For Ga2InN3 (P3m1), we search for the biaxial strain in the (0001) plane that brings the strain normal to the plane to 0.90 %, within 0.10 %. Each run uses PBEsol in Quantum ESPRESSO. The available runs use -2, -1, +1 and +2 %, and nothing lies in between.

The first run, at +2 %, gives −1.11 %.

So far the value is too low. We know that a crystal that is stretched in a plane usually gets thinner across it. This points to −1 % as the next setting, and it yields 0.56 %.

A linear estimate gives about −1.6 %. Since −2 % is the nearest available setting, we run it and get 1.12 %.

No available setting meets the target of 0.90 %. The neighbouring settings −2 % and −1 % bracket it, yet both miss the tolerance. Of the two, −2 % comes closest at 1.12 %, and a linear interpolation places the target near −1.6 %.